A search was made for the pressure that brought the mean nearest-neighbour distance of SrTi2PbO6 (P4mm) to 2.0566 Å, within 0.0010 Å, using calculations with SevenNet-l3i5 in SevenNet. Only the settings 0, 2.5, 5 and 7.5 GPa were accessible to the calculations.

At 2.5 GPa, the initial calculation yielded 2.0476 Å. The value was below the target. To establish the direction of change, a second run was made at 7.5 GPa, and it gave 2.0608 Å. A straight line through the last two results reached the target at about 5.9 GPa. The nearest available setting was 5 GPa, which gave 2.0540 Å. The target of 2.0566 Å lay between the results for the neighbouring settings 5 GPa and 7.5 GPa, but neither came within the tolerance. The closer of the two was 5 GPa, with 2.0540 Å. A straight-line interpolation between the two results placed the target at about 6.0 GPa.